# Controlling the band gap of ZnS (P6_3mc) with the biaxial strain in the (0001) plane

The question is at which biaxial strain in the (0001) plane the band gap of ZnS (P6_3mc) reaches 1.916 eV, within 0.020 eV. I answered it with PBE calculations in VASP. Calculations can only be done at -1.5, 0, +1.5 and +3 %.

At 0 %, the first calculation gives 2.045 eV. The value is above the target. With a single point the direction is unknown, so I tried -1.5 % next, which gives 2.072 eV.

Since the result moved the wrong way, the search turns around to +3 %. The value there is 1.771 eV. The straight line through the two most recent points crosses the target at about +0.8 %. Running at +1.5 %, the nearest option, gives 1.925 eV. With 1.925 eV at +1.5 %, the target of 1.916 eV is met. The search took four runs.